## Crystals that contain zinc screened by elastic constant C11

The aim is to find, among 11 crystals that contain zinc, one with an elastic constant C11 of 61 GPa, within 5 GPa. Candidates are calculated one after another with PBE+D3(BJ) in GPAW 26.7.0. For each candidate, the mean nearest-neighbour distance is already known from previous calculations. The table lists these values.

```
candidate    structure  mean nearest-neighbour distance (Å)
ZnO           wurtzite                                 1.98
ZnSe            P4/nmm                                 2.52
ZnSiN2             R3m                                 1.78
NaZn3       Cu3Au type                                 2.87
ZnGeBr6             R3                                 2.52
ZnCl2         P4_2/nmc                                 2.29
ZnTe       zinc blende                                 2.63
ZnO        zinc blende                                 1.99
ZnSe2             Pa-3                                 2.46
ZnSe          wurtzite                                 2.45
ZnSe       zinc blende                                 2.45
```

In crystals that contain zinc, as earlier results show, the elastic constant C11 mostly falls as the mean nearest-neighbour distance rises: a larger mean nearest-neighbour distance goes with a lower elastic constant C11. This guides the search. For a start, ZnO (wurtzite) is taken. Its elastic constant C11 is 193 GPa. That is too high, so the next candidate has a larger mean nearest-neighbour distance: ZnSe (P4/nmm), with 2.52 Å. It gives 89 GPa. The last two results, on a straight line, point to a mean nearest-neighbour distance of about 2.67 Å. Among those left, ZnTe is closest with 2.63 Å. Its result is 70 GPa. Too high. The search moves to a larger mean nearest-neighbour distance and takes NaZn3 (2.87 Å). Its result is 61 GPa. This is the crystal the search was aiming for.